Screening crystals that contain tantalum by density of states near the Fermi level

Here the search runs over crystals, not settings: 16 crystals that contain tantalum, each calculated in turn with rev-vdW-DF2 in CP2K, until one has a density of states near the Fermi level of 0.53 states/eV per atom within 0.02 states/eV per atom.

Here is the mean nearest-neighbour distance of each candidate, as found in earlier calculations.

| candidate | structure | mean nearest-neighbour distance (Å) |
|---|---|---|
| TaNbW2 | Cmm2 | 2.745 |
| TiTaC2 | Pmmn | 2.179 |
| HfTaN2 | P-3m1 | 2.246 |
| Zr2TaC3 | P-3m1 | 2.288 |
| Ta2WCN2 | Amm2 | 2.060 |
| TaWS4 | P-6m2 | 2.447 |
| Ta2PtW | P4/mmm | 2.793 |
| TaVSe5 | I4mm | 2.360 |
| TaC | P6_3/mmc | 2.134 |
| HfTa2C3 | I4/mmm | 2.229 |
| TaW2Mo | F-43m | 2.762 |
| TaNF | P3m1 | 2.085 |
| TaMo2 | Fmmm | 2.725 |
| TiTaCN | R3m | 2.158 |
| TaMo | R-3m | 2.765 |
| TaSnSe2S2 | P3m1 | 2.611 |

In earlier results for crystals that contain tantalum, the density of states near the Fermi level mostly rises with the mean nearest-neighbour distance, so a larger mean nearest-neighbour distance points to a higher density of states near the Fermi level. This guides our choice.

The first candidate is Ta2PtW, with a density of states near the Fermi level of 0.81 states/eV per atom.

This lies above the target. A crystal with a smaller mean nearest-neighbour distance comes next, namely TaWS4 (2.447 Å), and the result is 0.39 states/eV per atom.

The last two results give a linear estimate of about 2.562 Å for the mean nearest-neighbour distance. Of the remaining crystals, TaSnSe2S2, at 2.611 Å, is nearest, and it gives 0.50 states/eV per atom.

Draw a straight line through the last two results: it reaches the target at a mean nearest-neighbour distance of about 2.656 Å. Among those left, TaMo2 with 2.725 Å is nearest. Its result is 0.52 states/eV per atom.

That is close enough to the target of 0.53 states/eV per atom, so this crystal is the answer.